### Pressure needed for a target lattice parameter c of TaRuPb2O6 (P4/mmm)

This search varies the pressure for TaRuPb2O6 (P4/mmm). The target lattice parameter c is 7.9399 Å, within 0.0090 Å. Each run is a calculation with TPSS in VASP. The choice of setting is limited to 0, 5, 10 and 15 GPa.

Start at 0 GPa. The run gives 8.0156 Å. Result so far: too high. From physics, pressure usually shortens the lattice parameters. The search therefore continues with 10 GPa, which gives 7.8830 Å.

The last two runs define a straight line. It meets the target near 5.7 GPa. The closest setting is 5 GPa, which gives 7.9453 Å. This is close enough. The search stops.